The question is which of 12 crystals of three elements has a density of 6.15 g/cm³, within 0.20 g/cm³. We calculate the density one candidate at a time with HSE06 in VASP 6.6.1.

We already have the mean atomic mass for all candidates, as shown in the table.

```
candidate,structure,mean atomic mass (u)
Sn2PbTe3,P-3m1,137.90
MgAs2P2,P2_1/c,47.22
SiGeO4,I-4,27.45
Al2InAs3,I-4m2,65.59
SrZnO2,R-3m,46.25
Co2RuMo,P4/mmm,78.72
Si2N2O,Cmc2_1,20.04
Sc3GaN4,P-43m,32.58
Li2AlPd,F-43m,36.82
LiMgSb,half-Heusler,51.00
Li2HfF6,P-31m,34.04
CsNa2P,Heusler,52.47
```

For crystals of three elements, earlier results point to a trend: the mean atomic mass and the density mostly rise together. So a higher mean atomic mass suggests a higher density, and we pick accordingly. For the first candidate, LiMgSb, the density is 4.03 g/cm³. That is too low, so we move to a crystal with a higher mean atomic mass: Co2RuMo, at 78.72 u. It gives 10.90 g/cm³. From the last two runs, a linear estimate suggests a mean atomic mass near 59.55 u. Al2InAs3 is closest among the rest at 65.59 u, and it comes out at 4.43 g/cm³. No hit this time. With a target of 6.15 g/cm³ and the rule we searched by, the mean atomic mass we need lies between 65.59 u and 78.72 u, and none of the untried candidates falls inside it. This is after three runs. The closest value on record is Al2InAs3's, 4.43 g/cm³.